Determination of the biaxial strain in the (0001) plane that gave Al2O3 (R-3c) the wanted minimum optical phonon frequency

At which biaxial strain in the (0001) plane does the minimum optical phonon frequency of Al2O3 (R-3c) come to 303.03 cm⁻¹, within 1.00 cm⁻¹? PBE calculations in Quantum ESPRESSO 7.5 were used to find out. No runs could be made outside the settings -3.6, -2.4, -1.2 and 0 %.

The starting point was 0 %. The result was 283.43 cm⁻¹. Since the first run was already at the limit of the range and gave too low a value, the remaining settings all lay in one direction. -1.2 % was selected next. Result: 290.07 cm⁻¹. By linear estimate from the two latest runs, the target lay near -3.5 %. The next run used -3.6 % and gave 302.51 cm⁻¹. That value lay within the tolerance, and the search was closed.